CdSn5O6 (Cm): adjusting the strain along [100] under uniaxial stress to reach a given band gap

Our question concerns CdSn5O6 (Cm): what strain along [100] under uniaxial stress brings its band gap to 0.370 eV, give or take 0.009 eV? To find out, we run PBE+D3(BJ) calculations in VASP 6.6.1. For this task, the runs have been set up at -1.5, -0.75, 0, +0.75 and +1.5 % and at no other settings.

At -1.5 %, where we start, the calculation gives 0.462 eV.
Since the first run already sat at an end of the range and came out too high, the search can only move the other way. 0 % gives 0.375 eV.
This result is within the tolerance, which completes the search.